## Finding the biaxial strain in the (10-10) plane that gives SiC (P3m1) a target strain normal to the plane

The study seeks the biaxial strain in the (10-10) plane at which SiC (P3m1) has a strain normal to the plane of 0.3 %, within 0.1 %. We run PBE in VASP to find it. Runs are available at -1.5, -0.75, +0.75 and +1.5 % and at no other setting.

A first calculation at -1.5 % gives 0.5 %. With the value too high, the study turns to the side that the physics favours, because a crystal that is stretched in a plane usually gets thinner across it. It runs +0.75 % and obtains -0.2 %. A straight line through the last two runs reaches the target at about -0.86 %. The nearest available setting, -0.75 %, gives 0.2 %. That meets the target of 0.3 %: -0.75 % gives 0.2 %, and the search ends after three runs.